**Finding the share of Ti replaced by Sn at which BaTiS3 (P4mm) reaches a target lattice parameter c**

The lattice parameter c of BaTiS3 (P4mm) should come to 4.775 Å, within 0.050 Å. Calculations in VASP with PBEsol show at which share of Ti replaced by Sn this happens. Runs are possible only at 0, 25, 75 and 100 %.

We start at 100 % and get 6.037 Å. The opening run takes an extreme setting. Its value comes out too high, so only the settings on one side stay in play. Next is 75 %, which gives 5.856 Å. The step moves toward the target but stops short, so we go further, to 25 %, and obtain 4.914 Å. The direction is right, but the step is too short. At 0 %, the value becomes 4.788 Å. With this result inside the tolerance, the search ends. It takes four runs in all.